At which strain along [0001] under uniaxial stress does the volume per atom of Ta2VC3 (P-3m1) come to 10.517 Å³, within 0.008 Å³? This is determined below with PBE in VASP 6.6.1. The settings considered here are restricted to -2.4, -1.6, -0.8 and 0 %.

Starting at 0 %, the calculation gives 10.539 Å³. It is known that stretching a crystal usually gives it more volume. With the current value too high, the calculation was therefore repeated at -0.8 %, which yielded 10.499 Å³. None of the available settings reproduces 10.517 Å³ within the tolerance. It lies between the values for the adjacent settings -0.8 % and 0 %, of which -0.8 % is the closer, with 10.499 Å³. A straight line through both results reaches the target at approximately -0.44 %.